For YSc2Al2N5 (C2/m), the biaxial strain in the (001) plane is sought that gives a volume per atom of 10.99 Å³ to within 0.02 Å³. Each setting is evaluated with r2SCAN in VASP. Because the runs were restricted to -1, -0.5, 0, +0.5 and +1 %, intermediate settings are not considered here.

For the first run, at 0 %, the value obtained is 10.91 Å³. Given that stretching a crystal usually gives it more volume, and that the present value is too low, the setting +0.5 % follows. Its result is 11.00 Å³. With this value inside the tolerance, no further runs are needed.